### How share of Os replaced by Ni controls the volume per atom of AlOs (CsCl type)

Goal of this search: a volume per atom of 13.38 Å³ for AlOs (CsCl type), with a tolerance of 0.08 Å³. The setting varied is share of Os replaced by Ni. Calculations use PBEsol in VASP. We may pick from 0, 25, 50, 75 and 100 %. No other setting can be run.

We start at 75 %. The result is 12.26 Å³. Below target. To learn which way to move, a second run is made at 25 %. It gives 13.11 Å³.

The linear estimate from the last two runs is 9 %. Nearest to that is 0 %, which gives 13.43 Å³. This is within the tolerance. The search ends.